## Screening crystals that contain nitrogen for a chosen band gap

The task is to find which of 11 crystals that contain nitrogen has a band gap of 3.882 eV, within 0.100 eV. The band gap is calculated for one candidate at a time, with PBE0 in VASP 6.6.1. Atomic positions and cells were relaxed beforehand with PBEsol. The table below lists the known mean atomic mass of each candidate.

\begin{tabular}{lrr}
\hline
candidate & structure & mean atomic mass (u) \\
\hline
GaN & zinc blende & 42 \\
Li2SnN2 & P-3m1 & 32 \\
YScAl2N4 & C2/m & 30 \\
ScAlIn2N4 & Cmmm & 45 \\
Zr3Ge3N8 & R3 & 43 \\
Sr2CaSbN & P4/mmm & 70 \\
Al2Ga3P4N & R3m & 40 \\
Sc3BiN4 & C2/m & 50 \\
Ge3N4 & P6\_3/m & 39 \\
AlGa4As4N & I-4m2 & 62 \\
Ge2SiN4 & Pm & 33 \\
\hline
\end{tabular}

For crystals that contain nitrogen, earlier results link mean atomic mass and band gap. A higher value of one mostly comes with a lower value of the other. The choice of candidates follows this.

The first candidate is GaN. Its band gap comes out as 3.772 eV. Too low a value calls for a lower mean atomic mass. The next candidate is Al2Ga3P4N, at 40 u. The result is 1.065 eV. Contrary to the rule of thumb, Al2Ga3P4N moved the result away from the target. Other factors besides the mean atomic mass play a part. The search goes on from here. Since the value is too low, the search moves to a lower mean atomic mass: Li2SnN2 (32 u), giving 3.904 eV. This is within the tolerance. This crystal is the one sought.